Calculations with WC in SIESTA 5.4.2 were used to determine the strain along [001] under uniaxial stress at which Sr2ZrO4 (I4/mmm) attains a volume per atom of 15.256 Å³, within 0.009 Å³. Within this study, runs can be made at -2.4, -1.6, -0.8 and 0 % and at no other setting.

We started at 0 %, which gives 15.317 Å³.

At this stage the result was too high. It is known that stretching a crystal usually gives it more volume, so -1.6 % was chosen next, giving 15.187 Å³.

Linear estimation from the last two results places the target near -0.75 %, so we ran -0.8 %, which yields 15.251 Å³.

The result agrees with the target of 15.256 Å³ within the tolerance, so the search stopped here.